**Searching crystals that contain silver for a target band gap**

The aim is to find, among 10 crystals that contain silver, one with a band gap of 0.58 eV (tolerance 0.03 eV). Each candidate is calculated in turn with PBE in VASP. Below are the formation energies of the candidates, as found in earlier calculations.

```
candidate   structure  formation energy (eV/atom)
Na2AgAs          Cmcm                      −0.389
Al4NiAgRu2       R-3m                      −0.479
Ba2AgSb       Heusler                      −0.748
AgRh3B4          Pmm2                       0.008
K2AgSb           Cmcm                      −0.415
Cs4LiAgBi2       Amm2                      −0.387
In2Ag          I4/mmm                       0.015
AgPSe2           C2/m                      −0.027
CuAgSn         I4/mmm                       0.040
AgHgO          P4/mmm                       0.067
```

Earlier results show that, for crystals that contain silver, the band gap is mostly smaller when the formation energy is higher. This guides which candidate comes next.

First up is In2Ag: 0.00 eV.

Below the target, hence Na2AgAs next, whose formation energy of −0.389 eV/atom is lower. Result: 0.71 eV.

A linear estimate from the last two results points to a formation energy near −0.315 eV/atom, so we take Cs4LiAgBi2 (−0.387 eV/atom), the nearest remaining, and get 0.59 eV.

The target, 0.58 eV, is met within tolerance, so the search ends with this crystal after three runs.